### Locating a desired value of maximum zone-centre phonon frequency without LO shift among crystals that contain hafnium

To find which of 14 crystals that contain hafnium reaches a maximum zone-centre phonon frequency without LO shift of 1361 cm⁻¹ to within 40 cm⁻¹, candidates were calculated in turn using r2SCAN as implemented in VASP. The table below gives the known mean atomic mass of every candidate.

| candidate | mean atomic mass (u) |
|---|---|
| HfRh3 (Cu3Au type) | 121.81 |
| Ba2HfTiO6 (Fm-3m) | 59.70 |
| Hf2Pd (antifluorite) | 154.47 |
| SrHfSb2Te2 (P4mm) | 127.47 |
| ZrHfB2 (P4/mmm) | 72.83 |
| HfWSi (Pnma) | 130.14 |
| HfPd2 (I4/mmm) | 130.44 |
| HfN (rock salt) | 96.25 |
| HfPtSi (Pnma) | 133.89 |
| HfWO5 (Pmma) | 63.19 |
| HfPt (CsCl type) | 186.79 |
| HfSiO4 (F-43m) | 45.10 |
| Hf3WO8 (Immm) | 70.61 |
| HfTeH2O6 (R-3) | 40.41 |

For crystals that contain hafnium, earlier calculations indicate that the maximum zone-centre phonon frequency without LO shift is mostly lower where the mean atomic mass is higher. The search made use of this.

The first candidate is HfWO5, whose maximum zone-centre phonon frequency without LO shift comes out as 978 cm⁻¹.

As the value is below the target, HfTeH2O6 is chosen next for its lower mean atomic mass of 40.41 u, and it gives 1353 cm⁻¹.

This crystal is therefore the one that was sought, and the search ended there.